The search covered 12 crystals with the zinc-blende structure, and the aim was a maximum zone-centre phonon frequency without LO shift of 565 cm⁻¹, within 20 cm⁻¹. The maximum zone-centre phonon frequency without LO shift was obtained for each candidate in turn with SCAN in VASP. Previous calculations supplied the mean nearest-neighbour distance of all candidates, which are set out in the following table.

| candidate | mean nearest-neighbour distance (Å) |
|---|---|
| AlP | 2.367 |
| CdTe | 2.825 |
| SiC | 1.885 |
| HgO | 2.261 |
| SnC | 2.189 |
| GaP | 2.362 |
| BeS | 2.104 |
| InAs | 2.637 |
| BeTe | 2.442 |
| HgS | 2.556 |
| ZnTe | 2.635 |
| AlSb | 2.673 |

Earlier results for crystals with the zinc-blende structure had shown that those with a larger mean nearest-neighbour distance mostly had a lower maximum zone-centre phonon frequency without LO shift, and this guided the choice.

A first calculation, for InAs, gave a maximum zone-centre phonon frequency without LO shift of 208 cm⁻¹.

Since the result was too low, the search moved to SnC, a crystal with a smaller mean nearest-neighbour distance of 2.189 Å. Its value was 566 cm⁻¹.

This crystal matched the target, and the search was complete after two runs.